## Picking a crystal by its volume per atom among crystals of space group R3m

Target: a volume per atom of 26.2 Å³, with a tolerance of 0.7 Å³, from a pool of 10 crystals of space group R3m. We calculate candidates one by one with PET-OMat-S in UPET 0.3.1.

The mean atomic mass of each candidate is already known and listed here.

```
candidate   mean atomic mass (u)
Ga3In2N5                    50.9
K2RuBr3Cl3                  58.4
ZnCd3Se3S                   83.9
YH3C3O6                     17.2
Al2BiP                      73.5
Nb4W3                      131.9
Al7As6P                     47.8
Li4In2CoAg                  53.0
CsGeBr3                     89.1
Cd4TeSeS2                   90.0
```

We can use what is known for crystals of space group R3m. In earlier results, those with a higher mean atomic mass mostly had a larger volume per atom, so that is how we pick.

First up is ZnCd3Se3S, which gives 27.3 Å³.

Since that is too high, we choose Al2BiP, with a lower mean atomic mass of 73.5 u, and obtain 26.6 Å³.

This is the crystal we were after, found after two runs.